Here we search 16 phosphorus-doped crystals that contain nitrogen for a gap between filled and empty levels of 1.218 eV within 0.100 eV. We run PBEsol calculations in VASP 6.6.1, one candidate after the other.

The following table gives the change in volume per atom for each candidate, as obtained in earlier calculations.

```
candidate,crystal structure,defect,change in volume (%)
InAlN2,P3m1,"P-doped, cell of 36 atoms",3.4
NaCNO,R3m,"P-doped, cell of 32 atoms",5.9
BaCuN,C2/c,"P-doped, cell of 36 atoms",3.3
InN,wurtzite,"P-doped, cell of 36 atoms",2.9
GaInN2,P3m1,"P-doped, cell of 36 atoms",3.2
CuSeCN,R3m,"P-doped, cell of 32 atoms",-2.0
AlN,zinc blende,"P-doped, cell of 54 atoms",2.8
NaNO2,Imm2,"P-doped, cell of 32 atoms",3.5
Mg3MoN4,Pmn2_1,"P-doped, cell of 32 atoms",4.0
SiGeN2O,Cm,"P-doped, cell of 30 atoms",2.6
BN,wurtzite,"P-doped, cell of 48 atoms",3.7
Ga3AlN4,P3m1,"P-doped, cell of 32 atoms",4.3
Hf2SN2,P6_3/mmc,"P-doped, cell of 30 atoms",0.2
Ga2InN3,R3,"P-doped, cell of 24 atoms",4.8
GaN,zinc blende,"P-doped, cell of 32 atoms",3.9
Ga3InN4,P3m1,"P-doped, cell of 32 atoms",3.7
```

For phosphorus-doped crystals that contain nitrogen, earlier results give a useful rule: the change in volume per atom and the gap between filled and empty levels mostly rise together, so a larger change in volume per atom points to a larger gap between filled and empty levels. We let this guide the search. The first candidate is P-doped InN, and its gap between filled and empty levels comes out as 0.000 eV. Too low. We therefore choose P-doped Ga3AlN4, with a larger change in volume per atom of 4.3 %, and obtain 1.156 eV. That is within the tolerance, so this crystal is the one we wanted.